## Tuning the band gap of LiSiNO (Pca2_1) by thickness of a film with (100) faces

We searched for the thickness of a film with (100) faces that brought the band gap of LiSiNO (Pca2_1) to 4.81 eV, to within 0.02 eV, using HSE06@PBE calculations in GPAW. The calculations started from structures that had already been relaxed with PBEsol. Only a fixed set of settings was available for the simulations: 5.2, 7.8, 10.4 and 13 Å.

The initial run was made at 7.8 Å and gave 5.01 eV.

That was too high, and a single run could not show which way to go, so a second run followed at 5.2 Å. It gave 4.81 eV. That was close enough to 4.81 eV, and the search ended after two runs.